# Biaxial strain in the (001) plane required for a given density of TaNbN2 (Imm2)

The aim is to find the biaxial strain in the (001) plane at which TaNbN2 (Imm2) has a density of 11.717 g/cm³, within 0.030 g/cm³. The density is calculated with PBEsol in VASP. Runs are possible only at the following settings: 0, +0.8, +1.6 and +2.4 %.

The search starts at 0 %, which gives 11.768 g/cm³. With the result too high, the search turns to the side indicated by physics: stretching a crystal usually lowers its density. Accordingly, +1.6 % is run next and returns 11.503 g/cm³. The runs at 0 % and +1.6 % lie on either side of the target. A run at +0.8 %, between them, yields 11.636 g/cm³. Final state of the search: no setting within the tolerance. The results for the neighbouring settings 0 % and +0.8 % enclose 11.717 g/cm³. Of the two, 0 % comes closest, at 11.768 g/cm³. The straight-line estimate for reaching the target is about +0.31 %.

Below, the complete sequence of runs is given as a table, from first to last.

| strain (%) | density (g/cm³) |
|---|---|
| 0 | 11.768 |
| 1.6 | 11.503 |
| 0.8 | 11.636 |